We look for the pressure that brings the density of ZnHgSeS (R3m) to 6.57 g/cm³, within 0.02 g/cm³, using Stillinger-Weber calculations in LAMMPS. We can compute the crystal only at 0, 1, 2 and 4 GPa.

Starting at 4 GPa, we get 6.96 g/cm³. The value so far is too high. Since pressure raises the density, the next run moves to 2 GPa, which gives 6.78 g/cm³. A linear estimate places the target around -0.3 GPa. We take the nearest setting, 0 GPa, and obtain 6.58 g/cm³. That is within the tolerance, so the search stops here.

The table below lists every run described above, in the order we carried them out.

```
pressure (GPa)	density (g/cm³)
4	6.96
2	6.78
0	6.58
```